11 films that contain nitrogen are candidates. Target work function: 4.38 eV, within 0.04 eV. Each is calculated in turn with PBEsol in the unnamed code.

Each candidate already has a calculated mean nearest-neighbour distance, listed below.

| candidate | crystal structure | film | mean nearest-neighbour distance (Å) |
|---|---|---|---|
| Th3Zr2N5(001) | – | 13 Å, Zr at the surface | 2.31 |
| HfN(10-10) | NiAs type | 10.8 Å | 2.21 |
| HfTiNbN3(11-20) | P3m1 | 4.6 Å | 2.09 |
| Hf2NbVN4(010) | Cm | 4.7 Å | 2.06 |
| Th3Ti2N5(001) | – | 13 Å, Ti at the surface | 2.19 |
| VMoN2(11-20) | P-6m2 | 5.6 Å | 1.99 |
| Ta2CN(110) | Cmc2_1 | 8.2 Å | 2.14 |
| Hf2Ti2C3N(11-20) | R-3m | 4.7 Å | 2.14 |
| Th3Sc2N5(001) | – | 13 Å, Sc at the surface | 2.25 |
| Hf2TiN3(100) | P2_1/m | 5.4 Å | 2.01 |
| ThN(001) | rock salt | 15.4 Å | 2.47 |

For films that contain nitrogen, earlier results link a larger mean nearest-neighbour distance mostly to a smaller work function, which guides the next choice.

1. Start with Hf2NbVN4(010). Its work function is 3.74 eV.
2. The result is too low, so VMoN2(11-20) follows, its mean nearest-neighbour distance smaller at 1.99 Å. Result 4.37 eV.

This is the crystal sought, found after two runs.